This section searches 15 crystals of three elements for a crystal with a longitudinal speed of sound of 3.9 km/s, allowing a deviation of 0.1 km/s. Calculations with PET-OMAD-S in UPET are carried out for one candidate after another. The mean atomic mass of each candidate is already known and is listed in the table below.

```
candidate  structure  mean atomic mass (u)
Al2TeS2       I4_1md                  49.1
Cd4SeS3         Amm2                  78.1
Nb3CN            R3m                  60.9
InBSb2          P3m1                  92.3
YZrN2           R-3m                  52.0
WMoO6           Amm2                  47.0
MgZnTe2         P3m1                  86.2
Hf3CN2        I4/mmm                  95.9
Al5AsP4           Cm                  33.4
K3NaI4         Pm-3m                  81.0
Ca2BrN          R-3m                  43.5
HfZnN2      I4_1/amd                  68.0
BaSr3S4        Pm-3m                  66.1
ScTaO4          C2/c                  48.3
Y2ZnSe4       spinel                  79.9
```

Among crystals of three elements, a higher mean atomic mass has mostly gone with a lower longitudinal speed of sound in earlier results, and the search makes use of this.

The first candidate is Al5AsP4, whose longitudinal speed of sound comes out as 7.1 km/s.

Because the last result is too high, the search moves to a crystal with a higher mean atomic mass, namely Cd4SeS3 (78.1 u). The result is 3.9 km/s.

That result is within the tolerance, so this is the crystal that was sought.